## Strain along [001] under uniaxial stress required for a target mean nearest-neighbour distance in HfN (rock salt)

The question addressed is at which strain along [001] under uniaxial stress the mean nearest-neighbour distance of HfN (rock salt) comes to 2.25 Å, within 0.01 Å. It is answered with SevenNet-0 calculations in SevenNet 0.13.0. The available settings are limited to -3, -2, -1 and 0 %.

A first run is made at 0 % and gives 2.27 Å.

The value obtained so far is too high. Since stretching a crystal usually moves its atoms apart, -1 % was run next, and 2.25 Å was obtained.

This is within the tolerance, and the search ends after two runs.